# Search among crystals with the rutile structure for a set shear modulus

Goal: among 8 crystals with the rutile structure, find one with a shear modulus of 96 GPa (tolerance 2 GPa). Each candidate is calculated separately in GPAW at the PBEsol level. Known formation energy values for the candidates, from earlier calculations:

| candidate | formation energy (eV/atom) |
|---|---|
| TiO2 | −3.090 |
| SnO2 | −1.766 |
| HfO2 | −3.502 |
| SiO2 | −2.726 |
| GeO2 | −1.761 |
| MgF2 | −3.525 |
| VO2 | −2.373 |
| ZrO2 | −3.479 |

For crystals with the rutile structure, earlier results link a higher formation energy with a higher shear modulus in most cases. Candidates are picked with this in mind.

First candidate: MgF2, with a shear modulus of 51 GPa. The result lies below the target. The next candidate therefore has a higher formation energy: SiO2, at −2.726 eV/atom, which gives 206 GPa. On a linear estimate, the required formation energy is about −3.293 eV/atom. The nearest remaining crystal, ZrO2 with −3.479 eV/atom, gives 96 GPa. This is the crystal that was looked for, so the search stops here.